Electron affinity of Ge2SeS (P2_1/m) as a function of number of layers

This section searches for the number of layers that gives Ge2SeS (P2_1/m) an electron affinity of 3.496 eV, with a tolerance of 0.020 eV. All runs use rev-vdW-DF2, as implemented in VASP. The available settings are limited to 1, 2, 3 and 4 layers.

A first calculation at 2 layers gives 3.752 eV.
This lies above the target, and the direction is not yet known. The second run, at 4 layers, gives 3.856 eV.
Reversing the direction, the next run at 1 layer gives 3.499 eV.
With this result inside the tolerance, the search is complete after three runs.